## Effect of biaxial strain in its plane on the mean nearest-neighbour distance of SrHfTe6 (single layer)

The biaxial strain in its plane is varied until the calculated mean nearest-neighbour distance of SrHfTe6 (single layer) comes within 0.0030 Å of 3.0549 Å. All runs use PBEsol in GPAW 26.7.0. The admissible settings for a run are limited to 0, +1, +2 and +4 %.

The initial run is made at 0 % and gives 3.0469 Å. At this stage the result was too low. It is known that stretching a crystal usually moves its atoms apart. Accordingly, the search moved to +1 %, where the calculated value was 3.0621 Å. No setting was found. The results for 0 % and +1 % enclose the target of 3.0549 Å without either lying within the tolerance. A straight line between them meets the target at about +0.5 %. Of the two, +1 % gives the nearer value, 3.0621 Å.